**Search among crystals that contain antimony for a target volume per atom**

The aim was to find which of 12 crystals that contain antimony had a volume per atom of 27.78 Å³, within 0.70 Å³. The volume per atom was calculated with PBEsol in VASP 6.6.1 for one candidate at a time. The table below gives the known mean atomic mass of each candidate.

| candidate | mean atomic mass (u) |
|---|---|
| Al2Ga3Sb3N2 (Cm) | 65.6 |
| AlSbO4 (I-4) | 35.5 |
| B3SbN2 (I-4m2) | 30.4 |
| GeBiSbSe4 (I-4m2) | 102.8 |
| PbSb (P6/mmm) | 164.5 |
| AlGaTlSb3 (Imm2) | 111.1 |
| Y2CoAgSb2 (R3m) | 98.0 |
| InAlSb2 (F-43m) | 96.3 |
| Zr2TlSbO6 (Amm2) | 60.5 |
| Al3Ag5Sb4 (Pmm2) | 92.3 |
| Al4SbAsP2 (I-4) | 45.8 |
| Ga4CdSb4S (R3m) | 91.0 |

The choice of candidates was guided by earlier results for crystals that contain antimony, in which the volume per atom was mostly larger where the mean atomic mass was higher.

1. The search began with Al2Ga3Sb3N2, which gave a volume per atom of 19.76 Å³.
2. As the value fell short of the target, the next candidate was AlGaTlSb3, whose mean atomic mass was higher at 111.1 u. The result was 31.34 Å³.
3. By a linear estimate from the two latest results, the target corresponds to a mean atomic mass of about 97.1 u. The closest remaining candidate, InAlSb2 at 96.3 u, yielded 31.87 Å³.
4. The result for InAlSb2 moved away from the target, contrary to the rule of thumb, which showed that the mean atomic mass was not the only factor. Being too high, the result led to the choice of Ga4CdSb4S, a crystal with a lower mean atomic mass of 91.0 u, which yielded 27.84 Å³.

The crystal was therefore the one sought, and the search concluded.